At which thickness of a film with (110) faces would the surface energy of WSiGe (I4mm) come to 2.207 J/m², within 0.005 J/m²? This was determined by PBEsol calculations in Quantum ESPRESSO. The set of settings at which runs could be made was restricted to 4.6, 6.9, 9.2 and 11.5 Å.

The search began at 11.5 Å, which gave 2.256 J/m².

A value that was too high came from the first run, which had used the setting at the end of the range. The search therefore continued with 9.2 Å on the only side left, and this run gave 2.222 J/m².

The last step had gone the right way but not far enough, so the next run was made at 4.6 Å, further on. It gave 2.159 J/m².

Because the target lay between the results for 4.6 Å and 9.2 Å, the search continued at 6.9 Å. This gave 2.207 J/m².

This was within the tolerance of the target, and the search ended after four runs.